At which biaxial strain in the (001) plane does the minimum direct gap of Ga2O3 (C2/m) reach 2.00 eV, give or take 0.04 eV? Calculations with PBEsol in Quantum ESPRESSO can answer that. The choice is limited to the settings that can actually be calculated, namely -2.4, -1.2, 0, +1.2 and +2.4 %.

To begin with, a run at 0 % gives 2.26 eV. That lies above the target. To see which way to go, a second run is made at −1.2 %, and it gives 2.40 eV. The last two runs, joined by a straight line, reach the target at roughly +2.2 %. So the next run is at +2.4 %, the nearest setting available, giving 1.88 eV. A linear estimate from the last two runs points to about +1.6 %. The nearest setting we can use is +1.2 %, and it gives 2.08 eV. The search ends without a match. Settings +1.2 % and +2.4 % sit next to each other and bracket the target of 2.00 eV, but both results miss it by more than the tolerance. Of the two, +1.2 % comes closer, with 2.08 eV. Drawing a straight line between them puts the target at roughly +1.7 %.

The following table gathers the runs from start to finish, in the order they were made.

| strain (%) | minimum direct gap (eV) |
|---|---|
| 0 | 2.26 |
| −1.2 | 2.40 |
| 2.4 | 1.88 |
| 1.2 | 2.08 |